Aim: find which of 9 point defects in crystals that contain beryllium has a maximum gap near the Fermi level of 1.499 eV, within 0.070 eV. The maximum gap near the Fermi level is calculated with PBEsol in GPAW, one candidate at a time.

Earlier calculations give the change in volume per atom of each candidate. The table lists them.

| candidate | crystal structure | defect | change in volume (%) |
|---|---|---|---|
| Be3Te2S | Cc | B-doped, cell of 36 atoms | −1.3 |
| BeSe | zinc blende | As-doped, cell of 54 atoms | 0.0 |
| Zn2BeS3 | P3m1 | 5.56% In | 1.7 |
| BeGeP2 | I-42d | B-doped, cell of 32 atoms | −1.8 |
| BeS2 | Cccm | 25% Lu, +4.5% biaxial strain in the (001) plane | 8.4 |
| LiBeAs | P4/nmm | P-doped, cell of 24 atoms | −1.2 |
| BeF2 | P3_121 | 16.7% Li | 12.8 |
| BeTe | wurtzite | 12.5% Bi | 0.5 |
| Be2SiGeAs4 | I-4 | S-doped, cell of 32 atoms | −0.6 |

For point defects in crystals that contain beryllium, earlier results link change in volume per atom and maximum gap near the Fermi level. A larger change in volume per atom mostly comes with a larger maximum gap near the Fermi level. The choice below follows this.

Start with S-doped Be2SiGeAs4. The run gives 0.345 eV.

Too low. So the next candidate has a larger change in volume per atom. This is Zn2BeS3 with 5.56% In, at 1.7 %. Result: 2.190 eV.

A linear estimate places the target near a change in volume per atom of 0.8 %. The next candidate is BeTe with 12.5% Bi (0.5 %), the closest of those remaining, with a result of 1.540 eV.

This crystal meets the target. The search is complete.